The question is simple: for which strain along [110] under uniaxial stress does the uniaxial stress of TaAl3 (I4/mmm) come to -5.88 GPa, within a margin of 0.50 GPa? Calculations with PET-OMat-S in UPET supply the answer. The calculations can only be run at a fixed set of settings, however: -2, -1, +1 and +2 %.

The opening run is made at +1 % and returns 2.46 GPa.

So far the value is too high. Since more stretching needs more tensile stress, the next setting to try is -2 %, which gives -5.81 GPa.

This falls within the tolerance of the target, and the search ends after two runs.